At which share of Al replaced by Ga does the lattice parameter b of Al2InN3 (Cmc2_1) reach 5.7471 Å, within 0.0060 Å? Calculations with SevenNet-0 in SevenNet answer this. Runs could be performed at 0, 25, 50, 75 and 100 % and at no other settings.

At 25 %, the first run yields 5.6880 Å. A second run at 50 % is needed, because the value is too low and one run does not reveal which way to move. It gives 5.7164 Å. The last two runs, joined by a straight line, point to about 77 %. The closest available setting, 75 %, gives 5.7451 Å. Since this is within the tolerance of the target value, the search was complete after three runs.

In the table that follows, the runs discussed above are given in chronological order.

| share replaced (%) | b (Å) |
|---|---|
| 25 | 5.6880 |
| 50 | 5.7164 |
| 75 | 5.7451 |